From a set of 11 crystals of space group Cm that contain sulfur, a crystal with a minimum optical phonon frequency of 106 cm⁻¹ (tolerance 2 cm⁻¹) is sought. The calculations are carried out with PBE+D3(BJ) in VASP, for one candidate at a time. The following table lists the volume per atom of the candidates, taken from previous calculations.

| candidate | volume per atom (Å³) |
|---|---|
| Al4Te2SeS | 26.686 |
| WMoSe3S | 19.242 |
| Sn2SeS3 | 23.322 |
| Ga4Te2SeS | 26.418 |
| In4Te2SeS | 31.535 |
| CdSnS2 | 22.032 |
| GaInSeS | 23.197 |
| As4Se3S3 | 21.722 |
| In4Se3S | 28.540 |
| As2Se2S | 22.170 |
| Sn4Se5S3 | 24.650 |

For crystals of space group Cm that contain sulfur, previous results show a tendency for the minimum optical phonon frequency to be lower where the volume per atom is larger. This is used to guide the search. The initial calculation, for Sn4Se5S3, returns 58 cm⁻¹. This lies below the target. With its smaller volume per atom of 19.242 Å³, WMoSe3S is calculated next and gives 107 cm⁻¹. The deviation from the target is within the tolerance, which identifies this crystal as the one sought.